## Choosing the pressure that gives ZnGa4HgS8 (C2) a wanted band gap

Using PBE in VASP 6.6.1, we look for the pressure that brings the band gap of ZnGa4HgS8 (C2) to 1.75 eV, within 0.01 eV. Keep in mind, though, that runs are possible at 0, 1.5, 3 and 6 GPa and nowhere in between.

First we try 0 GPa. That gives 1.64 eV. An extreme setting was tried first, and its value is too low. The search therefore moves to the remaining side, starting with 3 GPa, which yields 1.79 eV. Following a straight line through the last two results lands us near 2.2 GPa. Running at the closest setting, 1.5 GPa, we get 1.72 eV. Neither neighbouring setting does the job. The result for 1.5 GPa and the one for 3 GPa bracket the target of 1.75 eV, but both are outside the tolerance, so the search stops without a match. The nearer one is 1.5 GPa, at 1.72 eV, and interpolating linearly between them puts the target at about 2.1 GPa.